Screening crystals with the zinc-blende structure for a chosen lattice parameter a

With LDA in ABINIT, the lattice parameter a of 12 crystals with the zinc-blende structure is calculated in turn to find one within 0.0600 Å of 4.3323 Å. The candidates and their known mean atomic mass are as follows:

| candidate | mean atomic mass (u) |
|---|---|
| SiC | 20.0 |
| BP | 20.9 |
| GaAs | 72.3 |
| AlN | 20.5 |
| SnTe | 123.2 |
| GaN | 41.9 |
| MnSe | 67.0 |
| HgS | 116.3 |
| CuS | 47.8 |
| ZnSe | 72.2 |
| BAs | 42.9 |
| InP | 72.9 |

In earlier results for crystals with the zinc-blende structure, mean atomic mass and lattice parameter a mostly rise together, a higher mean atomic mass coming with a larger lattice parameter a. The next candidate is chosen accordingly.

1. First comes GaN, which gives 4.4532 Å.
2. This is above the target. A candidate with a lower mean atomic mass should help, and BP has one, at 20.9 u. Its result is 4.4874 Å.
3. BP does not follow the rule of thumb: its result is further from the target. Other factors besides the mean atomic mass play a part, and the search continues. Since the result is above the target, I picked a crystal with a lower mean atomic mass: SiC, at 20.0 u. It gives 4.3258 Å.

This crystal is the one looked for, found after three runs.